# Finding the pressure that gives K3NaS2O8 (P-3m1) the wanted band gap

For K3NaS2O8 (P-3m1), the pressure is varied until the band gap is 6.506 eV within 0.050 eV. Each run is a PBEsol calculation in VASP 6.6.1. Runs are possible only at 0, 2.5, 5, 7.5 and 10 GPa.

The first run, at 0 GPa, gives 5.480 eV. Result too low at the extreme setting used first. Only one side is left to try, starting with 5 GPa: 6.104 eV.

By a straight line through the last two points, the target lies at about 8.2 GPa. The run at 7.5 GPa, the closest setting available, gives 6.331 eV. The last two runs give a linear estimate of about 9.4 GPa. Nearest available: 10 GPa, with 6.520 eV. The search ends with this run, as the result lies within the tolerance.